Finding the biaxial strain in the (001) plane that gives Cu4AgAs3S4 (Pm) the mean nearest-neighbour distance I want

Which biaxial strain in the (001) plane brings the mean nearest-neighbour distance of Cu4AgAs3S4 (Pm) to 2.2645 Å, within 0.0005 Å, can be answered with PET-MAD-S 1.6 calculations in UPET, and that is what was done here. The choice is restricted to -1.5, -0.75, 0, +0.75 and +1.5 %, since those are the only settings at which runs can be made.

Starting at 0 %, the calculation yields 2.2618 Å.

At this point the result is too low. We know that stretching a crystal usually moves its atoms apart, so the search moves to +1.5 %, and that run gives 2.2682 Å.

A linear estimate from the last two results points to roughly +0.63 %. Running at +0.75 %, the nearest setting to that, gives 2.2648 Å.

This is close enough to 2.2645 Å: +0.75 % gives 2.2648 Å, found in three runs.

To keep track of everything, I have put all the runs in one table, in the order they were done.

```
strain (%),mean nearest-neighbour distance (Å)
0,2.2618
1.5,2.2682
0.75,2.2648
```